### Mean nearest-neighbour distance of Ca2ZrTiO6 (P4/mmm) as a function of pressure

The runs below seek the pressure at which Ca2ZrTiO6 (P4/mmm) has a mean nearest-neighbour distance of 2.1030 Å, within 0.0020 Å. All of them were carried out with rigid-ion Morse in LAMMPS. The settings available for runs are 0, 2, 4 and 8 GPa, and each run uses exactly one of them.

The search begins at 8 GPa, where the result is 2.0887 Å. The value so far was too low, and since pressure usually brings the atoms closer together, the search moved to 4 GPa, which gave 2.1029 Å. As this lies within the tolerance of the target, the search ended at this point.